At which thickness of a film with (11-20) faces does Cd2TeSe (P3m1) reach an electron affinity of 4.15 eV, within 0.03 eV? We settle this with LDA calculations done in Quantum ESPRESSO 7.5. The calculations can be done at 4.4, 6.6, 8.8 and 11 Å and at no other settings.

The first run, at 8.8 Å, gives 4.28 eV. This is too high. A single run says nothing about which way the value moves, so we tried 4.4 Å as well and got 3.74 eV.

The target lies between the results at 4.4 Å and 8.8 Å, so the next run is at 6.6 Å, between the two. It gives 4.14 eV. That result falls inside the tolerance, and the search ends after three runs.